# The mean nearest-neighbour distance of Ga4SeS3 (P3m1) as a function of the biaxial strain in the (0001) plane

At what biaxial strain in the (0001) plane does the mean nearest-neighbour distance of Ga4SeS3 (P3m1) come to 2.3588 Å, within a tolerance of 0.0010 Å? This is settled by calculations at the r2SCAN+D3(BJ) level in GPAW 26.7.0. Calculations are, however, available only at -2.4, -1.6, -0.8 and 0 %, so the answer must be drawn from these settings alone.

Starting at -1.6 %, one obtains 2.3512 Å. Because stretching a crystal usually moves its atoms apart, a value that is too low indicates which side of the range to explore. The next run, at -0.8 %, yields 2.3592 Å. This agrees with the target of 2.3588 Å to within the tolerance, and the search ends after two runs.